For ZrSO (P4/nmm), the minimum direct gap depends on the biaxial strain in the (001) plane. Runs with PBE in Elk 10.4.9 are used to find where it equals 0.94 eV, within 0.01 eV. Runs are possible at -1, 0, +1 and +2 % and at no other setting.

The search starts at 0 %, where the value is 0.79 eV.

With the value below the target, a probe at +2 % follows. It returns 0.94 eV.

With this result the target is met within the tolerance. In total the search took two runs.